## On the dependence of the volume per atom of Zn3GeO4 (Cm) on pressure

For Zn3GeO4 (Cm), we seek the pressure that brings the volume per atom to 12.78 Å³, allowing a deviation of 0.05 Å³. The values come from CP2K 2026.2 calculations with PBE+D3. Calculations are available at 0, 2, 4, 6 and 8 GPa and at no other settings.

The first run, at 0 GPa, gives 13.11 Å³. The value so far is too high. Since pressure lowers the volume per atom, the next setting is 2 GPa, which gives 12.79 Å³. Since this falls within the tolerance, the search is complete.